The lattice parameter c of TiO2 (I4_1/amd) and the share of Ti replaced by Sn needed to reach a given value

The question for TiO2 (I4_1/amd) is this: at which share of Ti replaced by Sn does its lattice parameter c come to 10.1830 Å, within 0.0040 Å? Calculations with SCAN+rVV10 in VASP will tell us. The calculations, however, can be carried out only at 0, 25, 50, 75 and 100 %, so any answer has to come from among these settings.

Our first run is made at 50 % and returns 10.1704 Å.
This is too low, and a single run does not tell us which way to move, so we make a second run at 25 %. It gives 9.9064 Å.
The last step went the wrong way, so we turn to the other side, to 100 %. It gives 10.1954 Å.
With the target enclosed by the runs at 50 % and 100 %, we choose 75 %, which lies between them, and the calculation gives 10.1843 Å.
Since this is within the tolerance of the target, the search ends at this point.
Between the runs, interpolation puts the point of exactly 10.1830 Å near 72.7 %.

The table below collects all of the runs just described, listed in the order in which they were carried out.

\begin{tabular}{lr}
\hline
share replaced (\%) & c (Å) \\
\hline
50 & 10.1704 \\
25 & 9.9064 \\
100 & 10.1954 \\
75 & 10.1843 \\
\hline
\end{tabular}